The target is a mean nearest-neighbour distance of 2.04 Å, with a tolerance of 0.02 Å. There are 9 crystals of three elements to choose from. Each mean nearest-neighbour distance comes from a PBEsol calculation in SIESTA 5.4.2. The mean atomic masses of all candidates are known in advance. They are shown below.

```
candidate,structure,mean atomic mass (u)
LiInO2,R-3m,38.44
Ge3Se2S,Immm,67.98
Cd4Se3S,P3m1,89.83
NaNbO3,R3m,32.78
Nb3Al7Ru2,Fmmm,55.81
CuAg5Sn6,P-3m1,109.60
LuYAl6,P4/mmm,53.22
Zr2CN,R-3m,52.12
Co3PtSi4,R3,60.53
```

For crystals of three elements, earlier data link mean atomic mass and mean nearest-neighbour distance. A higher mean atomic mass mostly comes with a larger mean nearest-neighbour distance. The search follows this link. First, Ge3Se2S is calculated. It gives 2.74 Å. The value is too high. The next crystal, NaNbO3, has a lower mean atomic mass of 32.78 u. The result is 2.04 Å. This matches the target of 2.04 Å within the tolerance. The search ends with this crystal.